### Finding the pressure that gives MgO (rock salt) a target maximum zone-centre phonon frequency without LO shift

We ask at which pressure the maximum zone-centre phonon frequency without LO shift of MgO (rock salt) reaches 447.16 cm⁻¹, within 5.00 cm⁻¹, and answer with r2SCAN calculations in the unnamed plane-wave code. Runs are available at 0, 5, 10 and 20 GPa and at no other setting.

The search begins at 0 GPa, which gives 399.05 cm⁻¹. With the first run at an end setting already too low, the search continues in the one direction left open. It tries 10 GPa and obtains 450.26 cm⁻¹. That meets the target of 447.16 cm⁻¹ within the tolerance, and the search stops after two runs. Interpolating between the runs, we expect exactly 447.16 cm⁻¹ at about 9.39 GPa.